# Minimum direct gap of Ga2AsP (P-4m2) as a function of biaxial strain in the (001) plane

We look for the biaxial strain in the (001) plane at which Ga2AsP (P-4m2) has a minimum direct gap of 2.69 eV. A deviation of up to 0.01 eV is accepted. Each run is a PBE0@PBE calculation with GPAW. We did not relax the structures again here. They had already been relaxed with PBEsol. Runs can be done at -4.5, -3, -1.5 and 0 % and nowhere else. Any answer has to come from one of these settings.

The first run, at 0 %, gives 2.61 eV. The opening run used one end of the settings. Its value is below what we want. Only the settings on one side can help now. With -1.5 %, the result is 2.70 eV. We have our setting. -1.5 % yields 2.70 eV, within range of 2.69 eV, after two runs.